For NiSi2 (CdI2 type), the thickness of a film with (0001) faces is varied until the mean nearest-neighbour distance is within 0.002 Å of 2.358 Å. The runs use PBEsol in VASP 6.6.1. Results can be obtained for 5.3, 10.6, 15.9 and 21.2 Å, and for no setting in between or beyond.

At 15.9 Å, the first calculation gives 2.362 Å. The result lies above the target. With only one run the trend is unknown, so 5.3 Å is tried next and gives 2.424 Å.

The last step went the wrong way, so the next run is at 21.2 Å, on the other side. It gives 2.358 Å. This run is within the tolerance. No further settings are tried.